# Finding the biaxial strain in the (001) plane that gives ThGeO4 (I4_1/a) a target volume per atom

At what biaxial strain in the (001) plane does the volume per atom of ThGeO4 (I4_1/a) come to 12.834 Å³, within 0.020 Å³? To find out, we ran PET-OMat-S calculations in UPET at several settings. Only the settings -1.5, -0.75, 0, +0.75 and +1.5 % are available for runs, so the search is limited to these.

At 0 %, the first calculation yields 13.024 Å³. Our current value is too high. Physics points the way here: stretching a crystal usually gives it more volume. Following that, we moved to −0.75 % and obtained 12.930 Å³. The linear estimate from the last two runs is about −1.52 %. The closest setting we can use is −1.5 %, which yields 12.835 Å³. The result is within the tolerance, which completes the search after three runs.

The table below lists every run described above, in the order they were carried out.

<table>
<tr><th>strain (%)</th><th>volume per atom (Å³)</th></tr>
<tr><td>0</td><td>13.024</td></tr>
<tr><td>−0.75</td><td>12.930</td></tr>
<tr><td>−1.5</td><td>12.835</td></tr>
</table>